Finding the biaxial strain in its plane that gives ZrMoS4 (single layer) the wanted film height

Goal: find the biaxial strain in its plane at which ZrMoS4 (single layer) has a film height of 3.13 Å, give or take 0.01 Å. Method: PET-OMat-S in UPET. The settings we could run are 0, +1.2, +2.4 and +3.6 %. Nothing in between was computed.

The first calculation, at 0 %, gives 3.19 Å.

First run: an extreme setting, and the value is too high. There is nothing further out in that direction, so the search moves the other way. +2.4 % gives 3.13 Å. That meets the target of 3.13 Å within the tolerance. The search is finished.